Selecting from crystals that contain zinc by band gap

Runs with TASK in GPAW 26.7.0 are used to find a crystal with a band gap of 2.955 eV, within 0.200 eV. There are 12 crystals that contain zinc to choose from, and they are calculated one at a time. A prior relaxation with r2SCAN provided the structures for these calculations.

The candidates and their known mean atomic mass are listed below.

| candidate | structure | mean atomic mass (u) |
|---|---|---|
| Mg3ZnO4 | Cmmm | 25.3 |
| Ca2ZnP2 | I4/mmm | 41.5 |
| ZnCu2GeSe4 | I-42m | 72.6 |
| Zn2TeSe | P3m1 | 84.3 |
| Zn2Sn2SbAsP2 | P1 | 78.4 |
| Zn5CdTe5S | P3m1 | 92.4 |
| Mg3ZnGe2O8 | R-3m | 29.4 |
| Zn4Se3S | P-43m | 66.3 |
| Zn3CdTe4 | Pmm2 | 102.4 |
| Mg2Zn2SeS3 | Pmm2 | 44.3 |
| ZnGeAs2 | Aem2 | 72.0 |
| ZnSiN2 | Pna2_1 | 30.4 |

Within crystals that contain zinc, the band gap is mostly smaller where the mean atomic mass is higher. This rule from earlier results directs the search.

ZnSiN2 is calculated first. It gives 4.608 eV.

This result is too high. A crystal with a higher mean atomic mass is therefore next. This is Zn4Se3S, with a mean atomic mass of 66.3 u. It gives 3.022 eV.

This is within the tolerance. This crystal is the one sought.